At which thickness of a film with (11-20) faces does the mean nearest-neighbour distance of BeTe (wurtzite) reach 2.4103 Å, within 0.0030 Å? Calculations with PET-MAD-S 1.6 in UPET 0.3.1 are used to find out. The available settings are limited to 4, 8, 12 and 16 Å.

Run one is at 8 Å and comes out at 2.3900 Å.

The result falls short of the target. To see which way to go, a second run at 16 Å follows, giving 2.4191 Å.

The target lies between the results at 8 Å and 16 Å, so the next run is at 12 Å, between the two. It gives 2.4086 Å.

That falls within tolerance, which finishes the search in three runs.